The question is which of 14 crystals that contain nitrogen has a minimum direct gap of 4.20 eV, within 0.10 eV. We calculate the minimum direct gap with WC in SIESTA 5.4.2, one candidate at a time. So before starting, here is the mean nearest-neighbour distance of each candidate, as found in earlier calculations.

| candidate | structure | mean nearest-neighbour distance (Å) |
|---|---|---|
| AlGa2N3 | Cm | 1.92 |
| GaN | NiAs type | 2.15 |
| CaCN2 | R-3m | 1.55 |
| NbNO | I4_1md | 1.94 |
| GaN | zinc blende | 1.96 |
| Zr3Si3N8 | R-3m | 1.98 |
| Si3N4 | Fd-3m | 1.81 |
| TiGe2N4 | R3m | 1.94 |
| ScAlN2 | P3m1 | 1.95 |
| Sc5Ga2N7 | R-3m | 2.20 |
| ZnAl6SiN8 | Pm | 1.85 |
| YInN2 | R3m | 2.20 |
| GaInN2 | R3m | 2.01 |
| Si3N4 | I-43d | 1.75 |

Earlier results for crystals that contain nitrogen show that those with a larger mean nearest-neighbour distance mostly have a smaller minimum direct gap. That gives us a way to choose the next candidate.

1. Let's begin with Si3N4 (Fd-3m). Its minimum direct gap is 3.24 eV.
2. Since that's too low, we look for a smaller mean nearest-neighbour distance. For Si3N4 (I-43d) the mean nearest-neighbour distance is 1.75 Å, and the result is 4.03 eV.
3. The value is below the target, so we move to CaCN2, with its smaller mean nearest-neighbour distance of 1.55 Å. It gives 4.24 eV.

That is within the tolerance, so this crystal is the one we were looking for, found after three runs.